Let's find, for TaS2 (single layer), the share of S replaced by Te at which the work function is 4.45 eV, allowing 0.01 eV either way. The calculations are done with PBEsol in VASP. The runs available to us cover 0, 33.3, 66.7 and 100 %, and nothing in between.

At 33.3 %, the first calculation comes out at 4.71 eV.

The result is too high. To find out which way to go, we need a second point, taken at 100 %, and it comes out at 4.46 eV.

Close enough to 4.45 eV, and the search ends after two runs.